# Screening crystals of three elements for a target elastic constant C13

We seek a crystal with an elastic constant C13 of 68.42 GPa, within 7.00 GPa, among 14 crystals of three elements. Each candidate is calculated in turn with MACE-MPA-0, using MACE 0.3.16.

For each candidate, earlier calculations provide the volume per atom. They are summarised below.

<table>
<tr><th>candidate</th><th>volume per atom (Å³)</th></tr>
<tr><td>SiGeSn2 (P-4m2)</td><td>27.8</td></tr>
<tr><td>MnFe4Co3 (P4/mmm)</td><td>11.6</td></tr>
<tr><td>SrCaCl4 (R-3m)</td><td>27.4</td></tr>
<tr><td>ScBN2 (P4/mmm)</td><td>9.2</td></tr>
<tr><td>TiTa3Ru2 (P4/mmm)</td><td>16.4</td></tr>
<tr><td>TaMoC2 (P-3m1)</td><td>11.1</td></tr>
<tr><td>In4Ni3Pt (R3)</td><td>16.7</td></tr>
<tr><td>Hf2Nb3C5 (R-3m)</td><td>11.8</td></tr>
<tr><td>InAg6Sn (P4/mmm)</td><td>19.3</td></tr>
<tr><td>In3Pd8Bi (P-6m2)</td><td>17.8</td></tr>
<tr><td>Sc2InP3 (P-6m2)</td><td>19.9</td></tr>
<tr><td>Hg6SeS5 (P3m1)</td><td>27.8</td></tr>
<tr><td>Mn3Cr3Bi2 (P-6m2)</td><td>16.7</td></tr>
<tr><td>BaLiBi (P-6m2)</td><td>34.6</td></tr>
</table>

Among crystals of three elements, a larger volume per atom mostly goes with a smaller value of the elastic constant C13, according to earlier results. The search uses this relation.

For the first candidate, Hf2Nb3C5, the elastic constant C13 is 200.72 GPa.

The value exceeds the target, so the search moves to a larger volume per atom. The next candidate, SrCaCl4, has 27.4 Å³. It yields 35.07 GPa.

The value falls short of the target, so the search moves to a smaller volume per atom. The next candidate, Sc2InP3, has 19.9 Å³. It yields 54.82 GPa.

A linear estimate from the last two results places the target near a volume per atom of 14.7 Å³. The closest remaining candidate is TiTa3Ru2, at 16.4 Å³. Its result is 172.35 GPa.

A linear estimate based on the two most recent results suggests a volume per atom of about 19.5 Å³. The nearest remaining crystal is InAg6Sn, whose volume per atom is 19.3 Å³. It gives 60.32 GPa.

The last two results define a straight line that meets the target at a volume per atom near 19.1 Å³. The candidate In3Pd8Bi, with 17.8 Å³, comes closest. The calculation gives 63.96 GPa.

This crystal is therefore the one sought, and the search ends.